### The pressure needed for a target lattice parameter c in ZrHf2Se6 (P-31m)

Goal: find the pressure that brings the lattice parameter c of ZrHf2Se6 (P-31m) to 5.89 Å, give or take 0.02 Å. Method: PET-MAD-S 1.6+D3(BJ), code: UPET 0.3.1. Only 0, 1.5, 3 and 6 GPa are available as settings for a run.

Starting point: 0 GPa, which gives 6.19 Å. Our last value was too high, and since pressure usually shortens the lattice parameters, we know where to look next. The run at 3 GPa gives 5.90 Å. The result lies within the tolerance, and we stop the search at this point.